We looked for an effective electron mass of 0.51 mₑ, within 0.01 mₑ, among 10 crystals of space group Cm. One candidate at a time was calculated with GLLB-SC in GPAW 26.7.0. The calculations used structures that had previously been relaxed with PBEsol.

The following table reports, for each candidate, the band gap obtained in earlier calculations.

```
candidate   band gap (eV)
Ga5As3P2              1.7
Ga5InN6               2.4
HgPb5Te5S             1.3
Al3GaSb3As            1.1
Zn3CdHgTe5            1.2
AlB3N4                7.2
Al4Sb3As              1.7
Zn2Cd2SeS3            2.3
Zn5CdTe2S4            1.6
Ga3InP4               2.1
```

For crystals of space group Cm, earlier results indicate that the effective electron mass is mostly larger where the band gap is larger. The choice of candidates follows this trend. The first calculation, for Zn5CdTe2S4, gave 0.16 mₑ. Since the value was below the target, we chose a crystal with a larger band gap. The choice was Ga5InN6, at 2.4 eV, which gave 0.17 mₑ. With the result below the target, we turned to AlB3N4, whose band gap of 7.2 eV is larger. It yielded 0.51 mₑ. It is therefore the crystal that was looked for. The search required three runs.